### Setting the volume per atom of Ga4In3P7 (R3m) by adjusting the biaxial strain in the (0001) plane

Here I determine the biaxial strain in the (0001) plane at which Ga4In3P7 (R3m) reaches a volume per atom of 22.7 Å³, within 0.1 Å³, by calculation with PET-OMat-S in UPET 0.3.1. I can only carry out calculations at -4.5, -3, -1.5 and 0 % and at no other setting.

My first calculation is at 0 %, and the result is 23.2 Å³. So far the value is too high. From physics, stretching a crystal usually gives it more volume. I therefore continue with -1.5 %, and the result is 22.7 Å³. This is within the tolerance, so the search ends here after two runs.